The aim here is to find the biaxial strain in the (0001) plane that gives Ti3TaCo12 (R-3m) a density of states near the Fermi level of 1.219 states/eV per atom, within 0.005 states/eV per atom. I ran the calculations with optB86b-vdW in VASP 6.6.1. I took the crystal structures as relaxed with LDA and did not relax them again. The available settings are -1.2, 0, +1.2 and +2.4 %. No runs are possible between or beyond these values.

I began with a run at 0 % and got 1.185 states/eV per atom. The value is too low, and one run alone does not show the direction. A second run at +2.4 % gave 1.262 states/eV per atom. The last two runs put the target at about +1.1 % on a straight line. At +1.2 %, the nearest available setting, I got 1.220 states/eV per atom. Since this lies within the tolerance, no further runs were needed. The search took three runs in total.